### Finding the share of Sr replaced by Pb that gives Sr (fcc) a chosen density

At which share of Sr replaced by Pb does the density of Sr (fcc) come to 5.77 g/cm³, within 0.40 g/cm³? The following runs with r2SCAN in VASP settle this. Only the settings 0, 37.5, 50, 75 and 100 % can be used for runs.

The first run, at 0 %, gives 2.56 g/cm³. The first run used the setting at one end of the available range, and its result was too low. That leaves only the settings on one side, so the workflow moves on to 37.5 %, which gives 6.01 g/cm³. Since this is close enough to 5.77 g/cm³, within the tolerance, no further runs are needed. The search took two runs in total. If one interpolates between the runs, 5.77 g/cm³ itself falls at about 34.9 %.